# Finding the strain along [001] under uniaxial stress that sets the density of TiNb2N3 (Immm)

At what strain along [001] under uniaxial stress does the density of TiNb2N3 (Immm) reach 7.302 g/cm³, to within 0.005 g/cm³? We answer this with calculations using PBE in the unnamed code. Runs are available at -2, -1, 0, +1 and +2 % only, so the answer must be sought among these settings.

The opening run is made at -2 %, and it returns 7.384 g/cm³. Our value is too high at this stage. Since stretching a crystal usually lowers its density, the next setting to try is -1 %, and it gives 7.359 g/cm³. A straight line through the last two runs reaches the target at about +1.3 %. The nearest available setting is +1 %, which gives 7.304 g/cm³. This lies within the tolerance, so we are finished after three runs.

For reference, the following table gathers every run made in this exercise, in the order performed.

| strain (%) | density (g/cm³) |
|---|---|
| -2 | 7.384 |
| -1 | 7.359 |
| 1 | 7.304 |